Question: at which strain along [1-100] under uniaxial stress does the minimum direct gap of WS2 (P6_3/mmc) reach 1.83 eV, within 0.01 eV? Answered by calculations with optB86b-vdW in VASP. Settings that can be run are limited to -1, 0, +1 and +2 %.

First run at 0 %: 1.81 eV. Below target. To find the direction, a second run at +1 %: 1.76 eV. The value moved away from the target, so the next run is at -1 %, on the opposite side. It gives 1.87 eV. Between -1 % and 0 % there is no further setting, and the target 1.83 eV lies between their results without either being within tolerance. Nearest result: 1.81 eV, from 0 %. Estimated crossing by straight line: about -0.3 %.